The aim of this search is to find which of 13 crystals with the antifluorite structure has a Fermi velocity of 13.05 ×10⁵ m/s, within 0.20 ×10⁵ m/s. The Fermi velocity is calculated with PBEsol in the unnamed plane-wave code for one candidate at a time.

The following table collects the volume per atom of every candidate, taken from earlier calculations.

| candidate | volume per atom (Å³) |
|---|---|
| Ni2Si | 12.08 |
| Rh2P | 13.73 |
| Ir2B | 12.28 |
| Al2Co | 14.67 |
| Al2Pt | 17.06 |
| Zn2Si | 16.39 |
| Ga2Pt | 17.27 |
| In2Cd | 26.38 |
| Cd2Si | 21.46 |
| In2Pt | 21.58 |
| In2Au | 23.24 |
| Al2Cu | 15.65 |
| Zn2Au | 17.91 |

Among crystals with the antifluorite structure, earlier results show that those with a larger volume per atom mostly also have a higher Fermi velocity. This trend guided the choice of candidates. As a starting point, Zn2Au is calculated, giving a Fermi velocity of 11.46 ×10⁵ m/s. With the result too low, Cd2Si is chosen next for its larger volume per atom of 21.46 Å³. It gives 9.39 ×10⁵ m/s. The calculation for Cd2Si departs from the expected trend and moves away from the target. This indicates that other factors besides the volume per atom play a part. The search continues with the remaining candidates. Since the result lies below the target, the next candidate should have a larger volume per atom. This is In2Cd, with 26.38 Å³, and its calculation gives 13.15 ×10⁵ m/s. With this result the search is complete: this crystal is the one that was looked for, and it took three runs to find it.